# On the strain along [001] under uniaxial stress needed for a given birefringence in AlCuS2 (I-42d)

To find the strain along [001] under uniaxial stress that brings the birefringence of AlCuS2 (I-42d) to -0.008 within 0.002, runs with r2SCAN in the unnamed plane-wave code are made at several settings. Runs could be performed at 0, +1, +2 and +3 % and at no other settings.

A first calculation at +2 % gives 0.005. A second run at +1 % is needed, because the value is too high and one run does not reveal which way to move. It gives -0.008. That result is within the tolerance, and no further runs were needed.